Estimated Vickers hardness screening of crystals that contain germanium

We search 12 crystals that contain germanium for an estimated Vickers hardness of 5.67 GPa within 0.30 GPa, running PBEsol in VASP 6.6.1 on one candidate after another. Earlier calculations supply the bulk modulus for every candidate. The table collects these values.

```
candidate  structure  bulk modulus (GPa)
Si3Ge5         P-43m                  78
Si7Ge           Pmm2                  91
GeSn5C6         P31m                 142
Si5Ge3         P-43m                  84
Si2Ge3Sn          Cm                  69
Ge5SnC6         P31m                 176
Si3Ge5Sn2      I-4m2                  68
Si5Ge3          Amm2                  85
Si5Ge2Sn        Amm2                  77
Si7Ge          I-42m                  91
Ge3Sn          P-4m2                  59
Si2Ge           P3m1                  86
```

Within crystals that contain germanium, a higher bulk modulus mostly means a higher estimated Vickers hardness, as earlier results show. This trend steers the selection.

The first calculation, for Si2Ge, returns an estimated Vickers hardness of 8.93 GPa. Too high. The next choice is Si3Ge5Sn2, with a lower bulk modulus of 68 GPa, and it returns 6.53 GPa. A linear estimate places the target at about 62 GPa in bulk modulus, so we run Ge3Sn, whose bulk modulus of 59 GPa is nearest. The result is 5.55 GPa. That result matches the target within the tolerance, and this crystal is the one the search looks for.